At which biaxial strain in the (100) plane does the density of SnSiO4 (Cmmm) reach 5.894 g/cm³, within 0.010 g/cm³? We answer this with rigid-ion Morse calculations in LAMMPS 22 Jul 2025. Keep in mind that runs can be done at -1.6, -0.8, 0, +0.8 and +1.6 % and nowhere in between.

Start with 0 %: the result is 5.787 g/cm³. The current value is too low. Since stretching a crystal usually lowers its density, we choose -1.6 %, and the result is 5.899 g/cm³. That is close enough to the target of 5.894 g/cm³, and we are done after two runs. For exactly 5.894 g/cm³, interpolation between the runs gives about -1.529 %.